Goal: the biaxial strain in the (0001) plane at which FeNi4Pt (P3m1) has an in-plane stress of −1.6 GPa, within 0.3 GPa. Calculations with EAM in LAMMPS 22 Jul 2025. Only -1, -0.5, +0.5 and +1 % are available as settings.

Run 1, at +0.5 %, gives 1.6 GPa.

So far the value is too high. It is known that more stretching needs more tensile stress, so the next run uses −0.5 % and gives −1.7 GPa.

That meets the target of −1.6 GPa within tolerance after two runs. Search complete.